**Finding the biaxial strain in the (100) plane that gives BaTiO3 (Amm2) a desired in-plane stress**

The aim here is to find the biaxial strain in the (100) plane at which BaTiO3 (Amm2) has an in-plane stress of 2.57 GPa to within 0.30 GPa. We address this with PET-OMAD-S in UPET. Runs are available at -2, -1, +1 and +2 % and at no other settings.

A first run at -1 % returns -1.87 GPa. The value so far is too low. Since more stretching needs more tensile stress, the next run moved to +2 %, which gave 2.57 GPa. The result falls within the tolerance, so this setting is the one we keep.